A search over the strain along [0001] under uniaxial stress for a given mean nearest-neighbour distance of Hg2SeS (P3m1)

For Hg2SeS (P3m1), the question was which strain along [0001] under uniaxial stress would bring the mean nearest-neighbour distance to 2.5803 Å, within 0.0006 Å. Runs with PBEsol in VASP 6.6.1 were made to settle it. The available settings were -1, 0, +1 and +2 %, and no calculations were made between or beyond them.

The search started with a run at 0 %, which gave 2.5786 Å. At this stage the value was too low. It is known that stretching a crystal usually moves its atoms apart. The search therefore continued with +1 %, and the result was 2.5814 Å. The settings 0 % and +1 % were neighbours, and the target of 2.5803 Å lay between their results. Neither result fell within the tolerance, so the search ended without a match. The closer of the two was +1 %, with 2.5814 Å. A straight line between the two results reached the target at about +0.6 %.